### Screening of crystals that contain ruthenium for a specified net spin moment per atom

We require a crystal, from 10 crystals that contain ruthenium, whose net spin moment per atom is 0.371 μB (tolerance 0.040 μB). Each candidate is calculated in turn with VASP 6.6.1 at the LAK level.

The table below lists the density of states near the Fermi level of every candidate, as obtained in earlier calculations.

```
candidate                  DOS within 0.2 eV of the Fermi level (states/eV per atom)
Fe2RuSn (F-43m)                                                                  0.7
BaSrRu2O6 (P4/mmm)                                                               0.3
NdRuO3 (cubic perovskite)                                                        1.5
Ba2TaRuO6 (P4/mmm)                                                               0.2
Ba2RuSnO6 (P4/mmm)                                                               0.2
La2AlRuO6 (Fm-3m)                                                                0.3
SrCaRu2O6 (Fm-3m)                                                                0.3
Ni2Ru2SiGe (P4mm)                                                                0.3
CoRu3 (Pmm2)                                                                     0.9
BaRuO3 (cubic perovskite)                                                        0.3
```

Past results for crystals that contain ruthenium suggest that a higher density of states near the Fermi level mostly means a larger net spin moment per atom, and this is used to guide the search. The first calculation, for NdRuO3, yields 1.018 μB. The value exceeds the target. We therefore moved to CoRu3, whose density of states near the Fermi level is lower at 0.9 states/eV per atom, and obtained 0.359 μB. This is the crystal sought, and the search ends after two runs.